Which of 11 crystals of space group C222 has a formation energy of −0.3088 eV/atom, within 0.0500 eV/atom? We calculate the formation energy one candidate at a time with r2SCAN in GPAW.

The table below lists the mean nearest-neighbour distance for every candidate, taken from earlier calculations.

```
candidate   mean nearest-neighbour distance (Å)
Al8Cu3Ru                                 2.5192
Al8Cu2PtRu                               2.5408
YNb2V4Sn6                                2.8428
Al6SbAs4P                                2.4491
Ta2WSi6                                  2.5507
ZrHfTi2S8                                2.4412
ZrTi3S8                                  2.4152
HfW2Si6                                  2.5529
Ti2WSi6                                  2.5375
WMo2Si6                                  2.5586
TiGe2O6                                  1.7499
```

Earlier results give us a hint for crystals of space group C222. Those whose mean nearest-neighbour distance is larger mostly have a formation energy that is higher, so we pick candidates with that in mind. Our first calculation is for Ti2WSi6, and it gives a formation energy of −0.4598 eV/atom. The value falls short, so we look for a larger mean nearest-neighbour distance. WMo2Si6 has 2.5586 Å and gives −0.3682 eV/atom. We need to go up, so we try a larger mean nearest-neighbour distance: YNb2V4Sn6 at 2.8428 Å, which gives −0.2886 eV/atom. That matches the target of −0.3088 eV/atom, so this is the crystal we were looking for, found after three runs.